Which of 13 crystals that contain oxygen has a refractive index of 2.200, within 0.020? The refractive index is calculated with r2SCAN+D3(BJ)-ATM in the unnamed code, one candidate at a time. All calculations used structures previously relaxed with r2SCAN.

The band gap of each candidate is known from earlier calculations and is listed below.

```
candidate	structure	band gap (eV)
In2SiGeO7	Cm	3.187
HfTiO4	Pmc2_1	3.180
Ba3P2O8	R-3m	5.932
HfSnO4	Pnc2	3.736
TiSi2GeO8	C2	4.961
BaCdSO	Cmcm	2.207
Al2SiGeO7	Cm	4.551
Ga2SiGeO7	Cm	3.573
Mg2GeSnO6	C2/m	3.182
ZrTi3O8	Pm	3.375
ScGaSiGeO7	P1	4.647
Sr2ZrTiO6	I4/m	3.108
Zr3HfO8	P1	4.432
```

For crystals that contain oxygen, earlier results suggest that a larger band gap usually comes with a lower refractive index, so the choice follows that trend. We start with ZrTi3O8, which gives 1.932. The result is below the target. The next candidate should have a smaller band gap, and BaCdSO (band gap 2.207 eV) gives 2.230. Since the value exceeds the target, we turn to a crystal with a larger band gap, Sr2ZrTiO6 (3.108 eV). Its result is 2.200. With a result this close to 2.200, this crystal is the one looked for, and the search is complete.